**Adjusting biaxial strain in the (001) plane to reach a target minimum direct gap in AgI (rock salt)**

To find the biaxial strain in the (001) plane at which AgI (rock salt) has a minimum direct gap of 2.461 eV within 0.006 eV, runs at several settings are calculated with PBE+D3 in SIESTA 5.4.2. Calculations are available only at -0.8, 0, +0.8 and +1.6 %.

At 0 %, the first calculation gives 2.584 eV.

As the value exceeds the target and the direction is not yet known, the next run is at -0.8 %. It gives 2.594 eV.

Since the value moved away from the target, a run on the other side is made at +1.6 %. It yields 2.464 eV.

The result is within the tolerance, and with that the search is complete after three runs.